For Ga4Sb3As (Cm), the aim is to find the pressure at which the lattice parameter a comes to 13.9451 Å, within 0.0070 Å, using LDA calculations in SIESTA. Only the settings 0, 0.5, 1, 1.5 and 2 GPa were available for the runs.

At 0 GPa, the first run yields 14.0058 Å.
It is known that pressure usually shortens the lattice parameters. With the present value too high, the next run therefore uses 0.5 GPa, which yields 13.9665 Å.
The last two runs, joined by a straight line, place the target at about 0.77 GPa. At 1 GPa, the nearest setting to that, the result is 13.9291 Å.
No setting reaches the target. The neighbouring settings 0.5 GPa and 1 GPa give results on either side of 13.9451 Å, but neither lies within the tolerance. The closer of the two is 1 GPa, with 13.9291 Å. A straight line between the two results reaches the target at about 0.79 GPa.